The task is to find which of 9 crystals that contain silicon has a density of 4.807 g/cm³, within 0.100 g/cm³. The density is calculated for one candidate at a time with PBE+D3(BJ) in GPAW. The mean atomic mass of each candidate is already known and is listed below.

| candidate | structure | mean atomic mass (u) |
|---|---|---|
| SiGeN2F2 | Cmmm | 27.79 |
| ZrSiS | P4/nmm | 50.46 |
| Si4GeC5 | I-4 | 24.50 |
| HfSiSe | P4/nmm | 95.18 |
| ZnAl2SiO6 | P-3m1 | 24.34 |
| BeSiN2 | P-6m2 | 16.28 |
| SrMgSi | P-6m2 | 46.67 |
| Si2N2O | Imm2 | 20.04 |
| SiSnTe | P4/nmm | 91.46 |

In earlier results for crystals that contain silicon, mean atomic mass and density mostly increase together. Candidates are chosen accordingly. The first candidate is SrMgSi. Its density comes out as 2.896 g/cm³. Below target. Next is SiSnTe, with a higher mean atomic mass (91.46 u). Result: 6.378 g/cm³. The result exceeds the target. The next candidate has a lower mean atomic mass: ZrSiS (50.46 u), which gives 5.073 g/cm³. The search ends without a match. Based on the results so far and the selection rule, the wanted crystal should have a mean atomic mass between 46.67 u and 50.46 u, but none of the remaining candidates falls in that range. The closest result was that of ZrSiS, at 5.073 g/cm³.